**Screening crystals of space group P3m1 for a target density**

The candidates are 17 crystals of space group P3m1. The goal is a density of 5.17 g/cm³, within 0.20 g/cm³. Each candidate is calculated separately with rev-vdW-DF2 in VASP 6.6.1. The search uses the known mean atomic mass of each candidate, given below.

```
candidate     mean atomic mass (u)
Nb4Te5Se3                    103.9
TaPtSnS6                      76.3
Ge2Sb2Se2S3                   71.4
AlGa2SbN2                     52.7
HfTiSe3S                      82.6
Sr3As4P2Cl4                   58.9
TaWMo2Te8                    131.5
SiSbI                         92.2
W3Te4Se2                     135.5
AlCuAg2                       76.6
Ta3Ge2Sn3C4                   91.0
TiTa2Mo2Se10                  92.8
Ga2InB3As6                    61.4
HfZnPb2O5                     82.0
TiReTe2S2                     92.2
Al3B3SbN5                     25.4
Ga4Se3S                       68.5
```

Earlier results cover crystals of space group P3m1. They show that a higher mean atomic mass mostly comes with a higher density. The workflow uses this to pick candidates.

The search starts with HfTiSe3S. The result is 6.09 g/cm³. The target is lower than this result. The next choice is Ga4Se3S, whose mean atomic mass is lower, at 68.5 u. It gives 4.71 g/cm³. A straight line through the last two results puts the target at a mean atomic mass of about 73.2 u. Among the remaining candidates, Ge2Sb2Se2S3 comes nearest, at 71.4 u. It gives 5.07 g/cm³. The sought crystal has been found. No further candidates are checked.